## Which pressure gives InGeSbTe4 (I-4m2) the wanted lattice parameter c

MACE-MPA-0 calculations in MACE are used to find the pressure that gives InGeSbTe4 (I-4m2) a lattice parameter c of 11.27 Å. A result within 0.03 Å counts as a match. Only 0, 2, 4, 6 and 8 GPa can be used as settings.

The first run, at 0 GPa, gives 11.86 Å. So far the result is too high. Since pressure usually shortens the lattice parameters, the search moves to 4 GPa. The value there is 11.49 Å. The next setting comes from a straight line through the last two runs, which gives about 6.4 GPa. The nearest available choice is 6 GPa. The run there gives 11.37 Å. The last two points, joined by a straight line, meet the target at about 7.7 GPa. The closest setting on offer is 8 GPa. There the value is 11.26 Å. The search ends here, after four runs. The result is within the tolerance.